Finding a target change in volume per atom among point defects in crystals that contain molybdenum

Goal: a change in volume per atom of 2.075 %, to within 0.200 %. The candidates are 16 point defects in crystals that contain molybdenum. MACE-MPA-0+D3(BJ) calculations in MACE are run for one at a time. Earlier calculations give the distance to the site's neighbours of each candidate. The table lists them.

```
candidate    crystal structure                      defect  mean distance to neighbours (Å)
MoSe2                 P6_3/mmc  Ge-doped, cell of 24 atoms                            2.609
W3MoSe5S3                 P3m1  Cl-doped, cell of 36 atoms                            2.524
WMo3Se5S3                 P3m1  Cl-doped, cell of 36 atoms                            2.522
Mo2TeSe2S                 P3m1  Br-doped, cell of 24 atoms                            2.670
Mo4SeS7                     Pm                    14.3% As                            2.538
MoTeS                      R3m                      25% As                            2.547
W2Mo2Te3Se5               P3m1   V-doped, cell of 36 atoms                            2.585
WMoTe2S2                  P3m1  As-doped, cell of 24 atoms                            2.582
WMoSe4                   P-3m1                    16.7% Bi                            2.790
W2Mo2Se5S3                P3m1   V-doped, cell of 36 atoms                            2.422
Mo2Se3S                   P3m1  As-doped, cell of 24 atoms                            2.540
W3MoTe2Se6                Pmm2   I-doped, cell of 24 atoms                            2.762
MoSeS                    P-6m2                       25% N                            2.039
Mo4Te3S5                  P3m1  Se-doped, cell of 48 atoms                            2.539
W3MoSe8                  P-6m2  Sb-doped, cell of 36 atoms                            2.740
WMoTeSe3                  P3m1  In-doped, cell of 24 atoms                            2.803
```

For point defects in crystals that contain molybdenum, earlier results help. When the distance to the site's neighbours is larger, the change in volume per atom is mostly larger as well. The choice follows this trend.

The search begins with As-doped WMoTe2S2. It gives -1.511 %. That is too low. So a crystal with a larger distance to the site's neighbours comes next: WMoSe4 with 16.7% Bi, whose distance to the site's neighbours is 2.790 Å. It gives 2.051 %. This is within the tolerance. It is the crystal we were looking for.